**Which of the crystals of space group P4/mmm that contain ruthenium has the wanted density of states near the Fermi level**

Which of 11 crystals of space group P4/mmm that contain ruthenium has a density of states near the Fermi level of 0.69 states/eV per atom, within 0.02 states/eV per atom? We calculate the density of states near the Fermi level one candidate at a time with r2SCAN in the unnamed plane-wave code. The structures were relaxed beforehand with PBEsol.

We already have the mean atomic mass for each crystal, listed below.

```
candidate  mean atomic mass (u)
Sr2RuPbO6                  58.0
TiTaRu2                   107.7
BaCaRu2O6                  47.6
NbAlRu2                    80.5
Fe2NiRu                    67.9
Co3Ru2Si5                  51.9
Sr2FeRuO6                  42.8
Ti2NbRu3                   82.0
Ta2NbRu3                  126.3
CoRuSi2                    54.0
Ti2Ru3W                    97.1
```

Among crystals of space group P4/mmm that contain ruthenium, mean atomic mass and density of states near the Fermi level mostly rise together: a higher mean atomic mass tends to mean a higher density of states near the Fermi level. This guides our choice.

1. We calculate Co3Ru2Si5 first and get 0.44 states/eV per atom.
2. This is too low, so we pick a crystal with a higher mean atomic mass: NbAlRu2, at 80.5 u. It gives 0.27 states/eV per atom.
3. NbAlRu2 does not follow the rule of thumb and lands further off. The mean atomic mass is not the whole story. We go on. Since the result is too low, the next candidate has a higher mean atomic mass: Ta2NbRu3, at 126.3 u, giving 0.68 states/eV per atom.

The result meets the target of 0.69 states/eV per atom, so this is our crystal.